The question addressed here is which of 16 crystals that contain silver has a density of 10.751 g/cm³, within 0.300 g/cm³. The density is calculated with optB88-vdW in SIESTA 5.4.2 for one candidate at a time.

Each candidate's mean atomic mass is available beforehand and is given in the following table.

| candidate | structure | mean atomic mass (u) |
|---|---|---|
| Al3Ag | Cu3Au type | 47 |
| AlAg2BS4 | I-4 | 48 |
| Ag3Sn | Pmmn | 111 |
| ZnIn2Ag2S5 | P3m1 | 67 |
| Li2AgI3 | Cmc2_1 | 84 |
| Ni2AgSn | Heusler | 86 |
| NiCu2Ag | I4/mmm | 73 |
| InAg3 | Cu3Au type | 110 |
| YAgF4 | R-3m | 45 |
| CdAgAsS3 | Cc | 65 |
| In2CuAg3Au2 | Pmm2 | 126 |
| CuAg | Pmma | 86 |
| AlAgW2O8 | P2/c | 53 |
| AlAgMo2O8 | P2/c | 38 |
| AgPd | WC type | 107 |
| AgSbF4 | R-3m | 51 |

Previous results for crystals that contain silver suggest a common trend: where the mean atomic mass is higher, the density is mostly higher as well, and the search draws on this.

1. The search begins with YAgF4, whose density comes out as 5.036 g/cm³.
2. The result is too low, so a candidate with a higher mean atomic mass is needed, and AgPd, at 107 u, gives 10.801 g/cm³.

This crystal thus meets the target of 10.751 g/cm³, which concludes the search.